Which of the crystals of space group P4/mmm meets a set elastic constant C44

This search looked for an elastic constant C44 of 44.0 GPa, within 4.0 GPa, among 14 crystals of space group P4/mmm. The elastic constant C44 was computed candidate by candidate with PET-OMAD-S in UPET.

The mean nearest-neighbour distance of each candidate was known from earlier calculations and is listed below.

```
candidate    mean nearest-neighbour distance (Å)
Li2Mg3As2Te                               2.7660
TaNbN2                                    2.1881
Cs2AgBiI6                                 3.1799
AgSe3                                     2.5760
GeSnSe2                                   2.8797
Ca6BiPCl6                                 2.8253
Li2InPb                                   2.9724
Nb4CN3                                    2.1821
HgSnSe2                                   2.8801
CdPtTeSe                                  2.7798
Ge4Se3S                                   2.7183
Cu2AgAu                                   2.6705
IrRu                                      2.6836
Ta2SiC                                    2.3910
```

The search drew on earlier results for crystals of space group P4/mmm, in which a larger mean nearest-neighbour distance mostly coincided with a lower elastic constant C44.

1. The search began with Ge4Se3S, which gave 15.3 GPa.
2. Since the value fell short of the target, AgSe3 was chosen for its smaller mean nearest-neighbour distance of 2.5760 Å. Its result was 1.2 GPa.
3. With AgSe3 the result moved away from the target, contrary to the rule of thumb. More than the mean nearest-neighbour distance was involved, so the search went on. Since the value fell short of the target, Ta2SiC was chosen for its smaller mean nearest-neighbour distance of 2.3910 Å. Its result was 46.4 GPa.

This was the crystal sought, and the search for 44.0 GPa ended after three runs.